We used GPAW 26.7.0 with PBEsol to work out which pressure gave Hf3Nb3C4 (P3m1) a lattice parameter c of 15.5847 Å, allowing 0.0090 Å either way. Only the settings 0, 2.5, 5 and 7.5 GPa are admissible for the calculations.

Our first try was at 0 GPa, which came out at 15.7026 Å. At this point the value was too high. We knew that pressure usually shortens the lattice parameters, so we moved to 2.5 GPa, which gave 15.6384 Å.

The linear estimate from the last two runs put the target at about 4.6 GPa, so we went to 5 GPa, the nearest available setting. That gave 15.5810 Å. That landed within the tolerance, which ended the search.